## Determination of the pressure that yields a target lattice parameter a in TiCoNiSi6 (P3m1)

Calculations with PBE in VASP are used to find the pressure at which the lattice parameter a of TiCoNiSi6 (P3m1) is 3.67 Å, within 0.01 Å. Within the present scheme, calculations are possible exclusively at 0, 2.5, 5 and 7.5 GPa.

The initial run is made at 0 GPa and yields 3.69 Å. The current value is too high. It is known that pressure usually shortens the lattice parameters. The search therefore moves to 5 GPa, which yields 3.65 Å. Linear estimation from the last two results places the target near 2.5 GPa. The closest setting available is 2.5 GPa, where the value is 3.67 Å. The target, 3.67 Å, is thus reached within the tolerance after three runs.